Calculations with r2SCAN in the unnamed code were run on one candidate at a time to find which of 8 crystals that contain yttrium had a band gap of 0.73 eV, within 0.09 eV.

For each candidate, volume per atom was available from earlier calculations and is shown here.

| candidate | volume per atom (Å³) |
|---|---|
| Y3AlN4 (Pm) | 15.7 |
| YAl3N4 (P3m1) | 12.1 |
| Y2AlN3 (I4/mmm) | 13.0 |
| YRh2 (cubic Laves) | 17.6 |
| YCuSe3 (cubic perovskite) | 21.9 |
| YGa3N4 (P3m1) | 12.9 |
| YN (rock salt) | 14.7 |
| YIn3N4 (P3m1) | 16.2 |

Candidates were picked using a trend seen in earlier results for crystals that contain yttrium, where those with a larger volume per atom mostly showed a smaller band gap. Y3AlN4 was calculated first and gave 2.21 eV. To bring the value down toward the target, YCuSe3 was taken next for its larger volume per atom of 21.9 Å³. The result was 0.00 eV. The value was too low. The search moved to a smaller volume per atom with YRh2 (17.6 Å³), which gave 0.00 eV. The result was below the target, so the next candidate had a smaller volume per atom. This was YIn3N4 (16.2 Å³), which gave 0.67 eV. This crystal was within the tolerance of the target, and the search ended after four runs.